Finding the strain along [100] under uniaxial stress that gives InAlSb2 (P-4m2) a target transverse strain

The aim here is to find the strain along [100] under uniaxial stress at which InAlSb2 (P-4m2) has a transverse strain of -0.23 %, within 0.03 %, using PET-MAD-S 1.6 calculations in UPET. The permitted settings are fixed at -1, -0.5, +0.5 and +1 %, and no other values can be requested.

Starting at -1 % gives a value of 0.27 %.

At this point the result is too high. It is known that a crystal that is stretched in one direction usually shrinks across it, so the search moves to +0.5 %, obtaining -0.15 %.

A linear estimate from the last two results puts the target at roughly +0.79 %, so the next run is at +1 %. It gives -0.29 %.

Between +0.5 % and +1 %, which are neighbours among the available settings, the result passes through -0.23 % without either run landing within the tolerance. The closest result is -0.29 %, from +1 %. Interpolating linearly gives an estimate of about +0.79 %.